## Determination of the biaxial strain in the (110) plane that sets the band gap of GaAs (zinc blende)

The aim is to find the biaxial strain in the (110) plane at which GaAs (zinc blende) has a band gap of 1.46 eV, within 0.01 eV. The band gap is calculated with PBE0 in PySCF 2.15.1. Before these calculations, all structures had been relaxed with PBE. Runs are possible only at the following settings: -1.5, -0.75, 0 and +0.75 %.

At -1.5 %, the first calculation yields 1.57 eV. Because the starting setting lies at the edge of the range and its result is too high, the remaining settings all lie on one side. Of these, 0 % is run next and yields 1.46 eV. This meets the target of 1.46 eV within the tolerance, and the search is complete after two runs.